The goal is a lattice parameter a of 4.260 Å for RbLuAsI (R3m), with a tolerance of 0.007 Å, and the setting we vary is the pressure. Each run is a PBEsol calculation in VASP. Runs exist for 0, 1, 2 and 4 GPa. Those are the only settings we can pick from.

We start at 4 GPa and get 4.124 Å. The current value is too low. It is known that pressure usually shortens the lattice parameters. Following that, the next setting is 1 GPa, with a result of 4.225 Å. A straight line through the last two results hits the target at roughly 0.0 GPa. The nearest setting to that is 0 GPa, which gives 4.265 Å. This is close enough to the target of 4.260 Å, and we can stop.

The runs from the steps above are collected in the table below, in order.

\begin{tabular}{lr}
\hline
pressure (GPa) & a (Å) \\
\hline
4 & 4.124 \\
1 & 4.225 \\
0 & 4.265 \\
\hline
\end{tabular}